**Adjustment of pressure to a target volume per atom in GaIn3Se3S (P3m1)**

The question is at which pressure the volume per atom of GaIn3Se3S (P3m1) reaches 25.9 Å³, within 0.2 Å³. It is answered by calculations with r2SCAN+rVV10 in VASP. At settings other than 0, 2, 4 and 8 GPa, no runs could be done.

The search begins at 8 GPa, where the result is 23.4 Å³. The current result is too low, and pressure lowers the volume per atom. This fixes the side on which the next setting is chosen. At 4 GPa the calculation gives 24.9 Å³. A straight line fitted through the two latest points meets the target near 1.3 GPa. The closest setting available, 2 GPa, yields 25.9 Å³. The result therefore agrees with the target of 25.9 Å³ within the tolerance, and no further run is needed.